For NiAs (NiAs type), the lattice parameter c depends on the pressure. Runs with LDA in GPAW are used to find where it equals 4.81 Å, within 0.01 Å. Runs are possible at 0, 5, 10 and 15 GPa and at no other setting.

Starting at 0 GPa, we obtain 4.89 Å.

The current value is too high. Since pressure usually shortens the lattice parameters, the setting should move accordingly. The next run uses 10 GPa. Its value is 4.81 Å.

This value is close enough to the target of 4.81 Å. No further run is needed.